### Finding the strain along [111] under uniaxial stress that gives Sc3TiN4 (Pm-3m) a chosen density

At which strain along [111] under uniaxial stress does the density of Sc3TiN4 (Pm-3m) reach 4.679 g/cm³, to within 0.004 g/cm³? Calculations with PBEsol in the unnamed plane-wave code answer this. Runs are possible only at 0, +1, +2 and +3 %.

At +3 %, the first calculation gives 4.593 g/cm³.

So far the result is too low. It is known that stretching a crystal usually lowers its density. The search therefore moves to +1 %, which gives 4.652 g/cm³.

Drawing a straight line through the last two results puts the target near +0.1 %. At 0 %, the nearest available, the value is 4.681 g/cm³.

This lies close enough to the target of 4.679 g/cm³, and the search stops after three runs.